At which biaxial strain in the (001) plane does the volume per atom of ZrO2 (I4_1/amd) reach 14.483 Å³, within 0.030 Å³? Calculations with rigid-ion Morse in LAMMPS are used to answer this. Calculations are available at -1, 0, +1 and +2 % and at no other settings.

The search opens with a run at 0 %, which gives 14.249 Å³. The value so far is too low. Since stretching a crystal usually gives it more volume, the next setting is +1 %, which gives 14.391 Å³. According to a straight line through the two most recent results, the target lies at about +1.6 %. Since the nearest setting available is +2 %, the next run is made there and gives 14.551 Å³. No available setting meets the target of 14.483 Å³ within the tolerance. It lies between the results for +1 % and +2 %, which are neighbours, and the nearer one is +2 %, giving 14.551 Å³. Joining the two results by a straight line gives about +1.6 %.

The complete sequence of runs, as carried out, is summarised in the following table.

| strain (%) | volume per atom (Å³) |
|---|---|
| 0 | 14.249 |
| 1 | 14.391 |
| 2 | 14.551 |